We search 11 crystals of three elements for one with a density of 4.68 g/cm³, within 0.20 g/cm³, computing candidates one by one with SG4 in VASP 6.6.1.

Each candidate's mean atomic mass is known beforehand and given below.

| candidate | mean atomic mass (u) |
|---|---|
| In2Ni3Sn (P6/mmm) | 87.40 |
| VGaO2 (R-3m) | 38.17 |
| AlCuPd2 (Pmma) | 75.84 |
| Al6PtRu5 (C2/m) | 71.86 |
| LuIn3C3 (P6_3/mmc) | 79.35 |
| AlAgS2 (P-4m2) | 49.74 |
| Al6As5N (P31m) | 45.88 |
| Al2CoRu (P4/mmm) | 53.49 |
| MgGeBi2 (I-42d) | 128.72 |
| Mg2GeO4 (I-42d) | 26.46 |
| CoPtO2 (R-3m) | 71.50 |

The choice is guided by earlier results for crystals of three elements: where the mean atomic mass is higher, the density is mostly higher as well.

Starting from AlCuPd2, the calculated density is 9.37 g/cm³. Too high. Moving to a lower mean atomic mass, we try VGaO2 (38.17 u) and get 5.92 g/cm³. With the result too high, we turn to Mg2GeO4, which has a lower mean atomic mass (26.46 u). Result: 3.65 g/cm³. After three runs, no untried candidate has a mean atomic mass between 26.46 u and 38.17 u, which is the range where the results and the search rule place the wanted crystal. Closest was Mg2GeO4, with 3.65 g/cm³.